Calculations with PET-OMat-S in UPET are used to find the biaxial strain in the (001) plane at which Ti3IrSi4 (Pm) has an in-plane stress of 1.9 GPa, within 0.4 GPa. Only the settings -1.6, -0.8, +0.8 and +1.6 % are available for runs.

The initial calculation is performed at +1.6 % and yields 3.5 GPa. The value obtained so far is too high. Since more stretching needs more tensile stress, -0.8 % was run next, and -1.8 GPa was obtained. A straight line through the last two runs reaches the target at about +0.88 %. The nearest available setting, +0.8 %, gives 1.8 GPa. This is within the tolerance, and the search ends after three runs.